Among 12 crystals of four elements, we look for a reflectance at 589 nm of 29.8 %, give or take 0.9 %. The candidates are calculated one after another using TASK in VASP. The crystal structures were relaxed beforehand with r2SCAN. For each candidate, the minimum direct gap is known from earlier calculations and appears below.

| candidate | structure | minimum direct gap (eV) |
|---|---|---|
| ZrSnPb2O6 | P4/mmm | 3.894 |
| CuSiBiS | R3m | 1.155 |
| HfSnPb2O6 | P4/mmm | 3.978 |
| La2ScAlO6 | R-3 | 5.601 |
| LuScC3N6 | Cm | 3.298 |
| La2AlInO6 | R-3 | 5.889 |
| Ba2HfTiO6 | P4/mmm | 2.842 |
| Ba2ZrHfO6 | P4/mmm | 4.743 |
| AlGa4In3As8 | Pm | 0.839 |
| AlGa4In3Sb8 | Pm | 0.185 |
| ZnCu2GeS4 | I-4 | 1.500 |
| La2AlGaO6 | R-3 | 5.666 |

In earlier results for crystals of four elements, minimum direct gap and reflectance at 589 nm mostly move in opposite directions: a larger minimum direct gap tends to mean a lower reflectance at 589 nm.

Our first calculation is for HfSnPb2O6, and it gives a reflectance at 589 nm of 14.4 %. We need to go up, so we try a smaller minimum direct gap: AlGa4In3As8 at 0.839 eV, which gives 29.2 %. That matches the target of 29.8 %, so this is the crystal we were looking for, found after two runs.